# Pressure as a means of setting the mean nearest-neighbour distance of CdS (zinc blende)

At which pressure does the mean nearest-neighbour distance of CdS (zinc blende) attain 2.5114 Å, within a tolerance of 0.0020 Å? This question is addressed by PBEsol calculations in Quantum ESPRESSO. In the present work, only the settings 0, 1, 2 and 4 GPa were accessible to calculation.

The first run, at 0 GPa, gives 2.5264 Å.

The value obtained so far is too high. Since pressure usually brings the atoms closer together, the next run used 1 GPa, which gave 2.5127 Å. This meets the target: at 1 GPa, the value is 2.5127 Å, after two runs in total.